### Worked example: which biaxial strain in the (10-10) plane yields the wanted mean nearest-neighbour distance for AlInAsP (R3m)

Problem: at which biaxial strain in the (10-10) plane does the mean nearest-neighbour distance of AlInAsP (R3m) reach 2.480 Å, within 0.002 Å? We answer this with calculations using PBEsol in VASP. The calculations are limited to the settings -2, -1, 0, +1 and +2 %.

A first calculation at 0 % yields 2.472 Å. We have a value that is too low. It is known that stretching a crystal usually moves its atoms apart. That points the search toward +2 %. With +2 % we obtain 2.488 Å.

From the last two points, a straight line predicts the target at roughly +1.0 %. We choose +1 %, which is closest. The result is 2.480 Å. The tolerance is met. The search took three runs.